Goal: pick, from 12 crystals that contain silver, a crystal with a shear modulus of 12 GPa within 1 GPa. The shear modulus comes from MACE-MPA-0 runs in MACE 0.3.16, one candidate at a time. Earlier calculations give the formation energy of each candidate, as listed below.

```
candidate      structure  formation energy (eV/atom)
MgAgP               Pnma                     −0.2812
AlInAg2Se4          Ama2                     −0.4986
ZnAg2SnS4           Aem2                     −0.3834
Ag4TeSe5            I4/m                     −0.0541
Sr2GaAgO4         P4/mmm                     −2.1081
AlCuAg2           P4/mmm                     −0.0272
Co2Cu3AgSn2         Amm2                      0.1170
AgPdSn8             C222                     −0.1061
Al6Co2NiCuAg2       Pmm2                     −0.2977
Co5AgPd           P2_1/m                      0.1861
LiTi2Ag             P4mm                     −0.0381
Ag3Ru3Mo2           Amm2                      0.4140
```

The choice draws on earlier results for crystals that contain silver: where the formation energy is higher, the shear modulus is mostly higher as well.

The search begins with ZnAg2SnS4. Its shear modulus comes out at 14 GPa.

That is too high, so the next candidate has a lower formation energy: AlInAg2Se4, at −0.4986 eV/atom. It gives 12 GPa.

That value meets the target, which identifies this crystal and ends the search.